### Finding the strain along [001] under uniaxial stress at which Ru12WMo3 (Pmm2) reaches a chosen density

Using VASP 6.6.1 with PBEsol, several runs were made to find the strain along [001] under uniaxial stress at which Ru12WMo3 (Pmm2) has a density of 12.83 g/cm³, allowing a difference of 0.01 g/cm³. Only a fixed set of settings is available for the runs, namely -3, -2, -1 and 0 %.

The first run, at -1 %, gives 12.72 g/cm³. The current result is too low. From physics it is known that stretching a crystal usually lowers its density. Following this, the next run used -2 % and gave 12.78 g/cm³. The last two results suggest, using a straight line, that the target lies at about -2.8 %. The run at -3 %, the nearest available setting, gives 12.83 g/cm³. The result is within the tolerance, so the search is complete after three runs.

The table below lists all the runs described above, in the order in which they were made.

```
strain (%)  density (g/cm³)
-1                    12.72
-2                    12.78
-3                    12.83
```